At which pressure does the volume per atom of KNa2CuO2 (I4mm) reach 16.878 Å³, within 0.200 Å³? This is determined here through PBEsol calculations in VASP 6.6.1. Results can be obtained at 0, 4, 8 and 12 GPa. Intermediate or additional settings are not available.

Starting at 4 GPa, the value obtained is 15.056 Å³. At this stage the result is too low. It is known that pressure lowers the volume per atom. The search therefore moves to 0 GPa, where the value is 16.838 Å³. This meets the target within the tolerance. The search concludes after two runs.